Which of 10 crystals that contain carbon attains an elastic constant C44 of 42 GPa, within a tolerance of 4 GPa? Candidates are calculated in turn, at the MACE-MPA-0 level in MACE 0.3.16. Previous calculations provide the formation energy for all of the candidates. These values are given below.

| candidate | structure | formation energy (eV/atom) |
|---|---|---|
| HfNbCN | P4/mmm | -1.20 |
| NbAlC2 | P4/mmm | 0.02 |
| Ca3NbAs2C | P-6m2 | -0.30 |
| NbSiC2 | R3m | 0.05 |
| Ti3AlC2 | P6_3/mmc | -0.82 |
| HfTaAlC | P-6m2 | -0.64 |
| GeSn2C | P-4m2 | 0.50 |
| Ti8Al2C3N3 | P-3m1 | -1.17 |
| V2GeSnC2 | P3m1 | 0.33 |
| NbSi6C7 | R3m | -0.18 |

Earlier results for crystals that contain carbon show that those with a higher formation energy mostly have a lower elastic constant C44, and this guides the choice of candidate. Starting with V2GeSnC2, one obtains an elastic constant C44 of 32 GPa. The value lies below the target, and NbAlC2, whose formation energy of 0.02 eV/atom is lower, is tried next. The result is 78 GPa. The next candidate, NbSiC2, has a higher formation energy, namely 0.05 eV/atom, since the last result was too high. Its value is 62 GPa. After three runs, the search ends without a match. The rule that guided it, together with the values obtained, points to a formation energy between 0.05 eV/atom and 0.33 eV/atom for a target of 42 GPa, but no candidate left untried lies in that range. Of the crystals computed, V2GeSnC2 came closest, with 32 GPa.